Adjusting the share of Mo replaced by Nb to set the density of states near the Fermi level of MoN (NiAs type)

In this section, the share of Mo replaced by Nb was sought at which the density of states near the Fermi level of MoN (NiAs type) reached 0.361 states/eV per atom to within 0.004 states/eV per atom. The runs were made with HSE06 in the unnamed code. Only the settings 0, 33.3, 50, 83.3 and 100 % were open to calculation.

At 33.3 %, the first calculation yielded 0.368 states/eV per atom.

As the result lay above the target and the direction was not yet known, a second run was made at 50 %. This gave 0.359 states/eV per atom.

With this value inside the tolerance, the search was complete after two runs.

Interpolated between the runs, the setting for exactly 0.361 states/eV per atom came out at about 46.3 %.